Which of 13 crystals of the Cu3Au type that contain iridium has a mean nearest-neighbour distance of 2.61 Å, within 0.01 Å? We answer this by calculating the mean nearest-neighbour distance with PET-OMat-S in UPET, one candidate after the other.

Each candidate's mean atomic mass is known in advance. The values are:

| candidate | mean atomic mass (u) |
|---|---|
| CuIr3 | 160.1 |
| IrRu3 | 123.9 |
| TaIr3 | 189.4 |
| GdIr3 | 183.5 |
| CoIr3 | 158.9 |
| ZrIr3 | 167.0 |
| ScIr3 | 155.4 |
| AgIr3 | 171.1 |
| Cu3Ir | 95.7 |
| TiIr3 | 156.1 |
| HfIr3 | 188.8 |
| Co3Ir | 92.3 |
| Pd3Ir | 127.9 |

To choose the next candidate, the workflow relies on earlier results for crystals of the Cu3Au type that contain iridium: in these, a higher mean atomic mass mostly comes with a larger mean nearest-neighbour distance.

For the first candidate, Pd3Ir, the calculation gives 2.77 Å.

That is too high, so the next candidate has a lower mean atomic mass: Cu3Ir, with 95.7 u. It gives 2.61 Å.

This crystal therefore meets the target of 2.61 Å, and the search is complete after two runs.